Runs with r2SCAN in the unnamed code are used to find the share of Cu replaced by Ag at which the lattice parameter a of LiCuS (P4_2/mmc) equals 4.262 Å within 0.010 Å. Calculations are available only at the following settings: 0, 25, 50, 75 and 100 %.

We start at 0 % and obtain 3.976 Å. The opening run took the outermost setting and fell short of the target. This leaves a single direction open. Moving to 50 % gives 4.108 Å. The last step did not go far enough. At 75 % the result is 4.157 Å. The last step went the right way but not far enough, so 100 % comes next. It gives 4.260 Å. This lies within the tolerance of the target, so the search ends after four runs.